The question is which pressure gives NbN (NiAs type) a product of resistivity and mean free path of 23.97 ×10⁻¹⁶ Ω m², with a tolerance of 0.06 ×10⁻¹⁶ Ω m². r2SCAN calculations in the unnamed code settle it. Only the settings 0, 4, 8 and 12 GPa are available for calculation, and no values in between can be run.

A first run at 0 GPa yields 25.21 ×10⁻¹⁶ Ω m². The first run used the setting at one end of the range, and its result was too high. Only settings on one side remain, so the next run used 4 GPa, which gave 24.78 ×10⁻¹⁶ Ω m².

A linear estimate puts the target at roughly 11.5 GPa, so the next run is at 12 GPa, the closest setting. It gives 23.95 ×10⁻¹⁶ Ω m². This is within the tolerance. The search is complete after three runs.